An electron affinity of 2.8 eV, to within 0.1 eV, is sought among 15 sheets that contain iodine. One candidate at a time is calculated with PBE+D3(BJ) in Quantum ESPRESSO. Earlier calculations have given the band gap for every candidate. These values are collected below.

| candidate | form | band gap (eV) |
|---|---|---|
| BiIO | 3 layers | 1.561 |
| CdGeI6 | single layer | 0.352 |
| MgPb3I8 | 2 layers | 2.524 |
| Sb2S2IBr | 2 layers | 1.666 |
| SnPbI4 | 3 layers | 2.044 |
| LaI3 | single layer | 3.150 |
| CdI2 | turned 180°, I over I | 2.303 |
| AsI3 | 2 layers | 2.061 |
| LiIO4 | 3 layers | 2.028 |
| PbI2 | 3 layers | 2.340 |
| MgI2 | parallel, I over I | 3.545 |
| BiI3 | 2 layers | 2.454 |
| AgI | single layer | 2.043 |
| LiInI2Br2 | 2 layers | 1.562 |
| BiSbS2I2 | 2 layers | 1.628 |

Earlier results for sheets that contain iodine show that a larger band gap mostly goes with a smaller electron affinity. This is used to guide the choice of candidates.

The first crystal calculated is BiI3, with an electron affinity of 3.9 eV. As the value lies above the target, LaI3 is selected, having a larger band gap of 3.150 eV. It gives 3.6 eV. Too high a value calls for a larger band gap, and MgI2, with 3.545 eV, is calculated next, yielding 2.8 eV. The target, 2.8 eV, is met by this crystal, which is therefore the one sought.